For AlIn (P4/mmm), the mean nearest-neighbour distance depends on the strain along [001] under uniaxial stress. The aim is a mean nearest-neighbour distance of 3.131 Å, within 0.001 Å. We calculate it with PBE in GPAW. Runs are possible at 0, +1.5, +3 and +4.5 %, and at no other setting.

A first calculation at 0 % yields 3.121 Å. The current value is too low. We recall that stretching a crystal usually moves its atoms apart. This points to +3 % as the next setting, and the calculation gives 3.144 Å. Drawing a straight line through the last two points, we expect the target near +1.3 %. The run at +1.5 %, the nearest setting, gives 3.131 Å. This is within the tolerance. No further run is needed.

The table gives every run from the steps above. Rows follow the order of calculation.

| strain (%) | mean nearest-neighbour distance (Å) |
|---|---|
| 0 | 3.121 |
| 3 | 3.144 |
| 1.5 | 3.131 |